# A search among crystals of space group R-3m that contain oxygen for a chosen elastic constant C44

My question here is which of 10 crystals of space group R-3m that contain oxygen reaches an elastic constant C44 of 39.95 GPa, with a tolerance of 2.00 GPa. I answered it by calculating candidates one after another with PBE in VASP. For each candidate I already have the formation energy from previous calculations, which the following table lists.

\begin{tabular}{lr}
\hline
candidate & formation energy (eV/atom) \\
\hline
Na2Sn2O3 & -1.36 \\
LiAsO2 & -1.22 \\
Hf2CO & -1.79 \\
Li2TaCo3O8 & -1.75 \\
CsS2O6 & -0.61 \\
AlAgO2 & -1.98 \\
LiInO2 & -1.72 \\
LiInAg6O4 & -0.37 \\
AlCuO2 & -2.08 \\
InCu3O2 & -0.46 \\
\hline
\end{tabular}

My choice is guided by earlier results for crystals of space group R-3m that contain oxygen, in which those with a higher formation energy mostly show a lower elastic constant C44. The search starts with LiAsO2. Its elastic constant C44 is 31.93 GPa. As the value is too low, I went on to Na2Sn2O3, whose formation energy of −1.36 eV/atom is lower. The calculation gives 13.97 GPa. Against the tendency I had assumed, Na2Sn2O3 moves the value away from the target. This shows that the formation energy does not determine everything. The search continues. Since the value falls short of the target, the next candidate should have a lower formation energy. I chose AlAgO2 (−1.98 eV/atom) and obtained 20.51 GPa. This is too low, so I turned to a crystal with a lower formation energy: AlCuO2, whose formation energy is −2.08 eV/atom. It gives 37.95 GPa. With this, I have found the crystal sought. The search took four runs.